Finding a crystal among crystals with the wurtzite structure that has the wanted elastic constant C11

This entry follows a search through 10 crystals with the wurtzite structure for an elastic constant C11 of 181.44 GPa, within 5.00 GPa. Each candidate is calculated in turn with SevenNet-0, using SevenNet.

From earlier calculations, the candidates have the following values of volume per atom:

\begin{tabular}{lr}
\hline
candidate & volume per atom (Å³) \\
\hline
MgSe & 27.02 \\
InN & 16.08 \\
AlSb & 30.25 \\
CdSe & 29.97 \\
ZnO & 12.41 \\
InAs & 29.63 \\
MgO & 12.24 \\
BeTe & 22.80 \\
CdO & 17.03 \\
MgS & 23.10 \\
\hline
\end{tabular}

Since earlier results for crystals with the wurtzite structure show a larger volume per atom mostly going with a lower elastic constant C11, the search follows that pattern when choosing candidates.

1. First up is BeTe. Its elastic constant C11 comes out at 78.51 GPa.
2. The result is below the target, so the next candidate should have a smaller volume per atom. MgO, with 12.24 Å³, comes out at 178.97 GPa.

So this is the crystal we were looking for.